Locating a specified minimum direct gap among crystals that contain sulfur

This memo records a search among 10 crystals that contain sulfur for a minimum direct gap of 2.0 eV within 0.1 eV, calculating one candidate at a time with r2SCAN+rVV10 in VASP. The crystal structures were relaxed beforehand with a different method, r2SCAN. The mean atomic mass of each candidate is already known and is listed below.

| candidate | structure | mean atomic mass (u) |
|---|---|---|
| MgPbS2 | Pmmn | 73.91 |
| Ge4TeS3 | R-3m | 64.29 |
| GaInCdS4 | P222 | 60.74 |
| TlS | I4/mcm | 118.22 |
| ZnGa2S4 | I-4 | 47.58 |
| MgZn4S5 | R3m | 44.61 |
| Pb5SeS4 | C2/m | 124.32 |
| LiGaSeS | I2_12_12_1 | 46.92 |
| Ga2CuAuS4 | I-4 | 66.03 |
| GeSnSeS | R3m | 75.59 |

Guide for crystals that contain sulfur: a higher mean atomic mass mostly means a smaller minimum direct gap, according to earlier results.

Candidate 1: TlS. Result: 1.3 eV. The last value is too low. Moving to a lower mean atomic mass, the next candidate is GeSnSeS, with 75.59 u. It gives 0.4 eV. Contrary to expectation, the result for GeSnSeS moved away from the target. This shows that the mean atomic mass does not account for everything. The search continues from here. To raise the value, a crystal with a lower mean atomic mass is taken: MgZn4S5, at 44.61 u. Its result is 2.8 eV. Joining the last two results by a straight line gives a mean atomic mass of roughly 54.94 u for the target. The closest candidate left is GaInCdS4, with 60.74 u. It gives 2.0 eV. This crystal is the one sought. The search is complete.